This entry searches 11 crystals of three elements for one whose formation energy is -0.62 eV/atom to within 0.09 eV/atom. Candidates are calculated one after another with PBE, using the unnamed plane-wave code.

The table below lists the mean nearest-neighbour distance for each candidate, taken from earlier calculations.

```
candidate           mean nearest-neighbour distance (Å)
NiPtSi2 (Pmc2_1)                                   2.34
AlPd3Pb2 (R-3m)                                    2.76
AsPS4 (I-4)                                        2.14
LiY6Al (P-6m2)                                     3.33
Rb2ReF6 (P-3m1)                                    2.22
Sr6GaN5 (P6_3/mcm)                                 2.37
NaTe2O6 (Fd-3m)                                    2.13
SbAs6P5 (Cm)                                       2.44
TiZnO3 (Pna2_1)                                    1.90
Cu3Ag3Sn2 (R-3m)                                   2.71
MgZn2O3 (Pmm2)                                     1.99
```

For crystals of three elements, earlier calculations indicate that where the mean nearest-neighbour distance is larger, the formation energy is mostly higher as well. This trend steers the search.

Starting with LiY6Al, the calculation gives 0.00 eV/atom. That is too high, so a crystal with a smaller mean nearest-neighbour distance is chosen next: AlPd3Pb2, whose mean nearest-neighbour distance is 2.76 Å. It gives -0.34 eV/atom. Following a straight line through the last two results, the target should lie at a mean nearest-neighbour distance of about 2.29 Å. The nearest candidate still available is NiPtSi2, with 2.34 Å, and it gives -0.59 eV/atom. The result lies within the allowed deviation from the target, and this crystal ends the search.